# Finding the thickness of a film with (110) faces at which GaSb (zinc blende) reaches a target band gap

For GaSb (zinc blende), the aim is to find the thickness of a film with (110) faces at which the band gap comes to 1.0 eV, within 0.1 eV, using PW91 calculations in SIESTA. Prior to the calculations reported here, each structure was relaxed with PBE. Only the settings 4.4, 8.8, 13.2 and 17.6 Å were available for the runs.

A first run is made at 8.8 Å and gives 0.6 eV. The value is too low. Which way to move is not yet known from one run, so 4.4 Å is tried next and gives 1.0 eV. This is within the tolerance, so the search ends here.